An effective hole mass of 0.31 mₑ, to within 0.02 mₑ, is sought among 9 crystals that contain selenium. Each candidate in turn is calculated with r2SCAN in GPAW. The following table lists the minimum direct gap of the candidates, drawn from calculations carried out earlier.

| candidate | structure | minimum direct gap (eV) |
|---|---|---|
| CdPbSe2 | P-4m2 | 1.41 |
| BeCd4Te3Se2 | Cm | 1.08 |
| TlBiSe2 | R-3m | 0.40 |
| GaInSeS | Pmn2_1 | 1.95 |
| Cd3Se2S | Cmc2_1 | 1.24 |
| ZnIn4CdSe8 | C2 | 1.42 |
| Zn4SeS3 | Pm | 2.40 |
| ZnBeSe2 | R3m | 2.92 |
| Ge2Sn2Te3Se | Cm | 0.60 |

For crystals that contain selenium, previous results indicate that the minimum direct gap and the effective hole mass tend to rise together, a larger minimum direct gap mostly accompanying a larger effective hole mass. The next candidate is chosen with this in mind.

1. Beginning with GaInSeS, the result is 0.68 mₑ.
2. The value is too high. A crystal with a smaller minimum direct gap is taken next, TlBiSe2 (0.40 eV), and gives 0.15 mₑ.
3. A linear estimate based on the last two results puts the required minimum direct gap at about 0.87 eV. The nearest candidate left is BeCd4Te3Se2, with 1.08 eV, and the calculation gives 0.28 mₑ.
4. Joining the last two results by a straight line gives a minimum direct gap of about 1.24 eV for the target. Cd3Se2S, with 1.24 eV, is the closest of those remaining and gives 0.31 mₑ.

This crystal matches the target within the tolerance and is the one sought.